# Looking among crystals that contain germanium for a given density

Question: which of the 11 crystals that contain germanium has a density of 5.9 g/cm³, within 0.1 g/cm³? I calculate the density with PBE in the unnamed plane-wave code, one candidate at a time.

Known mean atomic mass of each candidate:

| candidate | mean atomic mass (u) |
|---|---|
| CaGeF2 (R-3m) | 38 |
| Ti3Ge2 (Pm-3m) | 58 |
| SiGe (CsCl type) | 50 |
| Ge2Se3 (R-3m) | 76 |
| Zr2PdSi4Ge (I-42m) | 59 |
| CrMo2Ge6 (I4/mmm) | 76 |
| Ge2SnN2 (P-6m2) | 58 |
| SiGe2C2 (Cmmm) | 39 |
| SiGe2C2 (P4/mmm) | 39 |
| Si4Ge3 (R-3) | 47 |
| GeTe (R3m) | 100 |

I go by a trend from earlier results for crystals that contain germanium: the ones with a higher mean atomic mass mostly also have a higher density. I start with Si4Ge3: 3.6 g/cm³. Too low. I switch to a higher mean atomic mass, choosing Ge2Se3 at 76 u: 5.3 g/cm³. Below target, so I go to GeTe, with a higher mean atomic mass of 100 u, and get 5.9 g/cm³. That is the one. I stop here.